The question considered is which of 17 crystals of space group P-3m1 reaches a minimum direct gap of 3.438 eV, with a tolerance of 0.200 eV. The minimum direct gap is computed candidate by candidate, with PBEsol in Quantum ESPRESSO.

The table below lists, for each candidate, the formation energy obtained in earlier calculations.

| candidate | formation energy (eV/atom) |
|---|---|
| Sc2Ga3InN6 | -0.736 |
| SrZn2As2 | -0.652 |
| Y3C2I | -0.746 |
| Sr3Hf2PbO9 | -2.861 |
| SrZn2P2 | -0.704 |
| Rb2BaMgP2O8 | -2.603 |
| Li6I3N | -0.969 |
| SrZn2N2 | -0.394 |
| Zr2HfO6 | -3.527 |
| Rb3BrCl2 | -1.950 |
| KTlCl2 | -1.464 |
| Cd2HgF6 | -1.909 |
| Rb4TiPtH12 | -0.212 |
| ScGa2InO6 | -2.301 |
| Mg2ZnO3 | -2.313 |
| Cs2PtF6 | -2.193 |
| Mg2SiO4 | -2.849 |

The search draws on a tendency seen in earlier results for crystals of space group P-3m1, where those with a higher formation energy mostly have a smaller minimum direct gap.

Calculated first, Cd2HgF6 has a minimum direct gap of 1.726 eV. Since the result is below target, Sr3Hf2PbO9 is chosen for its lower formation energy of -2.861 eV/atom. It gives 3.405 eV. The search therefore ends with this crystal, having required two runs in total.